Which of 16 crystals of space group R-3m has a transverse speed of sound of 1.7 km/s, within 0.2 km/s? The transverse speed of sound is calculated for one candidate at a time with PBEsol in VASP.

The following table gives the known mean atomic mass of every candidate.

```
candidate,mean atomic mass (u)
Sr2BN2Cl,41.59
AgBiTe2,143.01
CdSnS2,73.81
Mg,24.30
Mg2ZnCdS4,44.33
In2AsP,83.88
SiC,20.05
ScTi2B6,22.84
K4CdP2,47.25
ZrAlC2,35.56
CrB3,21.11
ZnGeN2,41.51
Sc2GeTe,72.54
Cs2MgS2O6,40.93
Ni2SeS,57.10
LiRhO2,35.46
```

Earlier results for crystals of space group R-3m show that those with a higher mean atomic mass mostly have a lower transverse speed of sound. This guides the choice.

1. First calculated: Mg, at 3.3 km/s.
2. Too high. The next choice is Mg2ZnCdS4, whose mean atomic mass is higher at 44.33 u. It yields 3.2 km/s.
3. The result exceeds the target. Next is a crystal with a higher mean atomic mass, Sc2GeTe (72.54 u), which gives 2.8 km/s.
4. Since the value is above the target, a candidate with a higher mean atomic mass follows: In2AsP, at 83.88 u. Result: 2.2 km/s.
5. The value is above the target, so AgBiTe2 comes next. Its mean atomic mass, 143.01 u, is higher, and its result is 1.6 km/s.

This is the crystal sought, and the search ends.